The search asks which of 14 crystals of space group Pm has a minimum direct gap of 3.12 eV, within 0.10 eV. The minimum direct gap is calculated with r2SCAN+rVV10 in VASP 6.6.1, one candidate at a time. Structural relaxation was done in a separate, earlier step with r2SCAN, and the values here were computed on the resulting structures.

Each candidate's mean atomic mass was already known, and these values are collected below.

```
candidate     mean atomic mass (u)
ScGe4Bi3Te10                 124.4
Bi5Sb3Te12                   147.1
In2AsP                        83.9
TaNbO5                        50.6
ScAlGa2N4                     33.4
Ba2SrTi3O9                    43.3
MgZn2CdO4                     41.4
Zr2BiAs3S12                   55.6
Rb4ZnHgCl8                    63.7
AlGa4In3As8                   78.1
Zr2As3PS12                    45.7
TiWO5                         44.5
MgCdSn2O4                     54.8
Bi5Sb3S12                     89.7
```

Among crystals of space group Pm, earlier results indicate that a higher mean atomic mass mostly goes with a smaller minimum direct gap, so the search was steered by the mean atomic mass of each candidate.

The search starts with TiWO5, whose minimum direct gap comes out at 1.89 eV. Being below the target, this calls for a lower mean atomic mass. The next candidate is therefore MgZn2CdO4, whose mean atomic mass of 41.4 u leads to 1.14 eV. With MgZn2CdO4, the result moved the wrong way despite the rule of thumb, so other factors besides the mean atomic mass play a part. The search is continued. Since the value lies below the target, the search moves to a lower mean atomic mass and takes ScAlGa2N4 (33.4 u), which yields 3.17 eV. This crystal is the one that was looked for, and the search stopped here.